Which share of Sb replaced by P gives In3Sb2As (Cmc2_1) a mean nearest-neighbour distance of 2.61 Å, within 0.01 Å? Calculations with PBE in the unnamed plane-wave code will tell us. Before guessing, remember that the setting can only be 0, 25, 50, 75 and 100 %, because those are the runs we are able to do.

The first run, at 0 %, gives 2.86 Å. Look at where we started: an end of the range, and the value was already too high. Only one direction is left, so we go to 25 %, which gives 2.78 Å. Put a straight line through the last two results and it crosses the target around 78 %. The closest setting on offer is 75 %, which gives 2.67 Å. The last step helped, but only partly, so we push on to 100 % and get 2.62 Å. So we are within the tolerance of the target and can stop here.

To keep track, the table below lists every run in the order we made them.

```
share replaced (%)  mean nearest-neighbour distance (Å)
0                                                  2.86
25                                                 2.78
75                                                 2.67
100                                                2.62
```